## Adjustment of pressure to set the volume per atom of GaInTe2 (I4/mcm)

The aim was to find the pressure at which the volume per atom of GaInTe2 (I4/mcm) reached 27.218 Å³, within 0.200 Å³. This was answered with r2SCAN calculations in VASP 6.6.1. Only the settings 0, 1, 2 and 4 GPa were available for the runs.

At 0 GPa, the first run gave 30.902 Å³. The next setting, 2 GPa, was chosen on the side indicated by the fact that pressure lowers the volume per atom, as the value so far was too high. It gave 28.773 Å³.

From the last two runs, a linear estimate pointed to about 3.5 GPa. At 4 GPa, the nearest setting available, the result was 27.340 Å³. With this the target was reached within the tolerance. The search took three runs in total.